For PbSe (rock salt) I looked for the share of Se replaced by S that gives a Young's modulus of 48.3 GPa, accepting a deviation of up to 0.5 GPa. The calculations were done with SevenNet-0 in SevenNet. I can run the calculation at 0, 25, 50, 75 and 100 % and at no other setting.

The first run, at 25 %, gives 51.8 GPa. The result lies above the target. To see which way the value moves, I made a second run at 75 %. It comes out at 57.6 GPa. The change went the wrong way, so the next setting is 0 %, on the opposite side. It yields 48.6 GPa. This meets the target: at 0 % the result is 48.6 GPa. The search took three runs.